Adjusting the mean nearest-neighbour distance of VP (NiAs type) by varying the share of P replaced by As

At which share of P replaced by As does the mean nearest-neighbour distance of VP (NiAs type) reach 2.401 Å, within 0.004 Å? This is answered by calculations with PET-OMat-S in UPET 0.3.1. We can perform runs at 0, 33.3, 50, 83.3 and 100 %, but at no other settings.

At 83.3 %, the starting point, the calculation gives 2.444 Å.
The value is too high so far. To learn how it responds, the next run is at 50 %, giving 2.413 Å.
A straight line through the last two runs reaches the target at about 37 %. The nearest available setting is 33.3 %, which gives 2.401 Å.
That is within the tolerance, and no further run is needed.